This part searches for a value of the pressure that brings the mean nearest-neighbour distance of GaIn3Te4 (I422) to 2.9897 Å. Results within 0.0010 Å count as a match. The method is r2SCAN, and the program is VASP. We were limited to runs at 0, 0.5, 1 and 1.5 GPa.

The first run, at 0 GPa, gives 3.0188 Å.

So far the result is too high. Since pressure usually brings the atoms closer together, the next setting should be 0.5 GPa. The run with 0.5 GPa gives 3.0081 Å.

The last two runs define a straight line. This line reaches the target at roughly 1.36 GPa. The run at the nearest setting, 1.5 GPa, gives 2.9898 Å.

This result is within the tolerance of the target. The search ends here.